The question here is at which biaxial strain in the (010) plane the band gap of Sc3Zn2InO8 (Cm) reaches 2.170 eV, within 0.005 eV. We answer it with PBE calculations in VASP. The settings we can run are 0, +0.5, +1 and +1.5 %, and those are the only ones available to us.

The first run is at 0 %, and it gives 2.228 eV. Starting at the edge of the available settings gave a value above what we want. Nothing lies past that edge, so the search can only continue inward, with +1 %. That run gives 2.168 eV. That falls within the tolerance, so we are done.